Finding the pressure that gives InPS4 (I-4) a target effective hole mass

The task is to find the pressure at which InPS4 (I-4) has an effective hole mass of 0.839 mₑ, to within 0.008 mₑ. The calculations use PBE in Quantum ESPRESSO. Only 0, 1, 2, 3 and 4 GPa can be chosen as settings for a run.

At 2 GPa, the starting point, the result is 0.801 mₑ. Since the result is too low and one run gives no direction, we add a run at 3 GPa. It gives 0.782 mₑ. Fitting a straight line through the last two results gives about 0.0 GPa. The next run is at 0 GPa, as close as we can get, and it gives 0.935 mₑ. The runs at 0 GPa and 2 GPa enclose the target. The next one, at 1 GPa, gives 0.844 mₑ. With this, we are within the tolerance of the target, and no further runs are needed. To hit 0.839 mₑ exactly, interpolation between the runs suggests about 1.12 GPa.